We searched for the biaxial strain in the (001) plane at which KNbSO2 (P4mm) had a minimum direct gap of 3.480 eV, allowing a deviation of 0.010 eV. All runs used HSE06@PBE in GPAW. As a first step, done beforehand, the crystal structures had been relaxed with PBE. We restricted ourselves to 0, +1.5, +3 and +4.5 %, because no calculations could be carried out at any other setting.

The first run, at 0 %, gave 3.198 eV. We had started at one end of the range, and the result there was already too low. Because no setting lay further out on that side, the search could only continue in the other direction. The next run used +3 % and returned 3.388 eV.

We drew a straight line through the last two results. It crossed the target at about +4.5 %, so we ran the nearest available setting, +4.5 %, and got 3.481 eV. Since this was close enough to the target of 3.480 eV, no further runs were needed.